Calculations with PET-OMat-S in UPET 0.3.1 are used to find the pressure at which the volume per atom of ZnCd3Te3Se (R3m) equals 32.21 Å³ within 0.06 Å³. The choice is limited to 0, 0.5, 1 and 1.5 GPa, since calculations are possible at these settings and at no others.

The search begins at 0 GPa, with a result of 32.99 Å³. It is known that pressure lowers the volume per atom. Because the current value is too high, the next run used 0.5 GPa and obtained 32.57 Å³. A linear estimate puts the target at roughly 0.93 GPa, so the next run is at 1 GPa, the closest setting. It gives 32.18 Å³. That result is within the tolerance, and the search stops after three runs.